# Finding the strain along [100] under uniaxial stress at which AlGaO3 (Cm) reaches a set minimum direct gap

Target: a minimum direct gap of 2.98 eV for AlGaO3 (Cm), with a tolerance of 0.01 eV. The setting to vary is the strain along [100] under uniaxial stress, and the calculations use PBE in VASP. The settings available for the runs are 0, +1.5, +3 and +4.5 %, and no others.

The first run, at 0 %, gives 3.11 eV. The value from the first run, made at the extreme setting, is too high. With only one direction left, we take +1.5 % next. The result is 3.04 eV. A linear estimate based on the last two runs gives +2.8 %. Next is +3 %, the closest available setting, with a result of 2.98 eV. This is within the tolerance, so the search ends here.